### Finding the biaxial strain in its plane that gives SnSeS (single layer) the wanted band gap

I want to know at which biaxial strain in its plane the band gap of SnSeS (single layer) comes to 1.04 eV, within 0.01 eV. To find out, I run PBE calculations in GPAW 26.7.0. For the structures themselves I relied on a prior relaxation with PBEsol. For this question, I am limited to 0, +1, +2 and +3 %.

At 0 % the calculation gives 0.92 eV.

The first run sat at one end of the available settings and fell short. That leaves me settings on one side only. The next is +2 %, and it gives 1.01 eV.

If I draw a straight line through the last two results, it meets the target near +2.7 %. I run the closest available setting, +3 %, and obtain 1.04 eV.

That is close enough to the target of 1.04 eV, and I stop after three runs.